The aim is to find which of 11 films with (110) faces has an electron affinity of 3.54 eV, within 0.10 eV. The electron affinity is calculated with PBE0@PBE in GPAW 26.7.0, one candidate at a time. Before the calculations, each structure was relaxed with r2SCAN.

Earlier calculations provide the band gaps below for the candidates.

| candidate | crystal structure | film | band gap (eV) |
|---|---|---|---|
| HfSnS4(110) | Imma | 10.3 Å | 2.71 |
| Ba2YTaO6(110) | Fm-3m | 8.9 Å | 4.45 |
| LaSO(110) | Cmce | 10.9 Å | 3.63 |
| AlN(110) | zinc blende | 15.5 Å | 4.80 |
| Al3SbAs2(110) | – | 12 Å, Sb at the surface | 1.71 |
| Cs2PtF6(110) | Fm-3m | 12.7 Å | 5.38 |
| KCl(110) | CsCl type | 7.9 Å | 6.16 |
| MgO(110) | rock salt | 19.3 Å | 4.51 |
| GaN(110) | zinc blende | 11.1 Å | 3.46 |
| Li2SiO3(110) | Cmc2_1 | 9.3 Å | 6.53 |
| HfSiO4(110) | I4_1/amd | 7.0 Å | 6.86 |

The choice is guided by earlier results for films with (110) faces: where the band gap is larger, the electron affinity is mostly smaller.

The search begins with Al3SbAs2(110), at 3.74 eV. Since the value exceeds the target, HfSnS4(110) follows, with a larger band gap (2.71 eV) and a result of 4.52 eV. The result for HfSnS4(110) moved away from the target, against the rule of thumb, so the band gap does not decide alone. The search continues. Since the value exceeds the target, Ba2YTaO6(110) follows, with a larger band gap (4.45 eV) and a result of 2.41 eV. Linear estimation from the last two results suggests a band gap near 3.52 eV. Among the remaining crystals, GaN(110) with 3.46 eV is closest and gives 3.49 eV. With the target of 3.54 eV met within tolerance, this crystal ends the search. In total, four runs were made.